# Searching crystals that contain scandium for a wanted electronic permittivity

Question: which of these 11 crystals that contain scandium reaches an electronic permittivity of 9.40, within 0.30? We answer it with PBEsol in VASP, one candidate per run. Earlier calculations give the minimum direct gap of each candidate. The table lists them.

```
candidate	structure	minimum direct gap (eV)
Cs2NaScCl6	Fm-3m	3.97
Sr2ScTaO6	P4/mmm	1.40
SrLaScO4	I4mm	3.29
ScAgS2	P3m1	1.89
ScIn2N3	Immm	1.31
ScF3	ReO3 type	6.73
ScNbO4	P2/c	3.57
ScTaO4	P2/c	4.08
Ba2ScTaO6	Fm-3m	3.02
ScTaSn2O6	Fm-3m	1.78
ScInN2	Pmm2	1.38
```

This rule holds for crystals that contain scandium in earlier results: if the minimum direct gap is larger, the electronic permittivity is mostly lower. It guides the search.

We start with Sr2ScTaO6. Its electronic permittivity comes out as 4.87.

This is too low. So we pick a crystal with a smaller minimum direct gap: ScIn2N3, with 1.31 eV. It gives 9.70.

This value is close enough to 9.40. We have found our crystal.